YN (rock salt): setting the volume per atom by adjusting the strain along [001] under uniaxial stress

The aim was a volume per atom of 14.73 Å³ for YN (rock salt), within 0.01 Å³, by adjusting the strain along [001] under uniaxial stress. All runs were TM calculations in VASP. The set-up only allows runs at -0.75, 0, +0.75 and +1.5 %, so I can't check any intermediate values.

To begin with I did a run at 0 % and got 14.59 Å³. So far the value had come out too low. As stretching a crystal usually gives it more volume, the sensible next step was +0.75 %, and that run gave 14.66 Å³. Going by a straight line through the two most recent runs, the target should lie near +1.50 %. I used the nearest available setting, +1.5 %, which gave 14.73 Å³. That falls within the tolerance, so no further runs were needed.